Matching a target effective electron mass within a set of crystals of four elements

Among 11 crystals of four elements, we look for an effective electron mass of 1.058 mₑ. A deviation of up to 0.060 mₑ is accepted. Candidates are calculated one by one with PBE, using SIESTA. Geometry: relaxed with r2SCAN before the calculations shown here.

Here is the band gap for each candidate, taken from earlier calculations.

```
candidate  structure  band gap (eV)
ScInSi2O7         C2            3.6
Cd2HgSeS2         Cm            0.5
SrCaHf2O6     P4/mmm            3.7
ZnCdW2O8          P2            3.0
Mg2GeSnO6         R3            2.6
BaSc2TiO6        R32            2.1
Y2HfTiO7          Cm            2.8
HfPbSO2       P4/mmm            1.4
ZrHfPb2O6      Fm-3m            2.4
Li2TaNbO6       P4/m            2.0
KLaHf2O6        Amm2            3.5
```

For crystals of four elements, a larger band gap mostly means a larger effective electron mass. We use this to choose the next candidate. For ZnCdW2O8, the first candidate, the effective electron mass is 1.759 mₑ. The result is above the target. Next: a crystal with a smaller band gap, namely BaSc2TiO6 (2.1 eV). Result: 1.051 mₑ. So this is the crystal we were looking for.